Calculations with LDA in GPAW 26.7.0, done for one candidate at a time, are used to find which of 9 crystals that contain phosphorus has a minimum direct gap of 0.99 eV, within 0.03 eV. Structural relaxation preceded the calculations and was done with PBE.

For each candidate, the table gives the known mean atomic mass.

```
candidate,structure,mean atomic mass (u)
Ga5InP6,Cm,54.11
Ga6P5N,C222,48.93
Al2GaAs2P,Cm,50.75
AlGa2TlP4,Pm,61.84
Al3GaSbAs2P,Amm2,56.66
AlP,R-3m,28.98
InP,R-3m,72.90
B2PN,P3m1,16.65
Ga3In2As2P3,Cm,68.16
```

Among crystals that contain phosphorus, a higher mean atomic mass has mostly gone with a smaller minimum direct gap in earlier results, and the search uses this as a guide.

For AlP, the first candidate, the result is 0.68 eV. Too low. Moving to a lower mean atomic mass, the next choice is B2PN (16.65 u), which yields 1.01 eV. With this crystal found, the search is complete after two runs.